There are 8 crystals of three elements to choose from. We look for one with a maximum zone-centre phonon frequency without LO shift of 420.1 cm⁻¹, within 10.0 cm⁻¹. The maximum zone-centre phonon frequency without LO shift is calculated with PBE in VASP, one candidate at a time.

We start from known values. The table shows the mean nearest-neighbour distance of each candidate, taken from earlier calculations.

\begin{tabular}{lrr}
\hline
candidate & structure & mean nearest-neighbour distance (Å) \\
\hline
Ga2PN & P3m1 & 2.09 \\
LaAlAu & P6\_3/mmc & 2.89 \\
TaVN2 & P-3m1 & 2.13 \\
Zr3CN2 & I4/mmm & 2.30 \\
ZnSiSe3 & R3c & 2.45 \\
Pd6SiGe2 & P-62m & 2.52 \\
InPt5Pb & P4/mmm & 2.84 \\
LiNO3 & R-3c & 1.45 \\
\hline
\end{tabular}

Earlier data on crystals of three elements help here. In these, the maximum zone-centre phonon frequency without LO shift is mostly lower where the mean nearest-neighbour distance is larger. This tells us which candidate to try. First comes InPt5Pb. The calculated maximum zone-centre phonon frequency without LO shift is 171.5 cm⁻¹. This is too low. So we pick a crystal with a smaller mean nearest-neighbour distance: ZnSiSe3, with 2.45 Å. It gives 330.3 cm⁻¹. A linear estimate from the last two results points to a mean nearest-neighbour distance near 2.23 Å. The closest remaining candidate is Zr3CN2 (2.30 Å). The result is 537.7 cm⁻¹. The search ends here without a match. Based on the results so far and the rule that guided the search, the wanted crystal should have a mean nearest-neighbour distance between 2.30 Å and 2.45 Å. None of the untried candidates has a mean nearest-neighbour distance in that range. The closest result was that of ZnSiSe3, with 330.3 cm⁻¹. The search took three runs in total.